The aim is to find, among 12 crystals of two elements, a crystal with a mean nearest-neighbour distance of 2.62 Å, allowing 0.04 Å. Calculations with PBE in the unnamed code are done for one candidate after another. For every candidate, the mean atomic mass is known in advance and is given in the following table.

```
candidate	mean atomic mass (u)
Fe2Pd (P-3m1)	72.70
TaCo (CsCl type)	119.94
ZrCu (R-3m)	77.39
AuPd (P4/mmm)	151.69
Rb2Bi3 (Fmmm)	159.58
Li2Mg (Cmcm)	12.73
MnS (NiAs type)	43.50
SiSn (CsCl type)	73.40
TiF3 (ReO3 type)	26.22
BaS (rock salt)	84.70
Nb2S5 (C2/m)	49.44
GaSn (NiAs type)	94.22
```

Among crystals of two elements, a higher mean atomic mass has mostly gone together with a larger mean nearest-neighbour distance in earlier results, and the search makes use of this.

1. A first calculation on TaCo yields 2.67 Å.
2. Being above the target, this result leads us to GaSn, which has a lower mean atomic mass of 94.22 u. The calculation returns 2.94 Å.
3. For GaSn, the value moved the wrong way despite its mean atomic mass, which shows that other factors play a part. The search goes on. Since the value is too high, we move to a crystal with a lower mean atomic mass, namely Nb2S5 at 49.44 u. Its result is 2.30 Å.
4. Drawing a straight line through the two most recent results, the target corresponds to a mean atomic mass of roughly 71.83 u. Of the candidates left, Fe2Pd (72.70 u) is nearest, and its result is 2.62 Å.

That crystal meets the target within the tolerance, so the search concludes here, having taken four runs.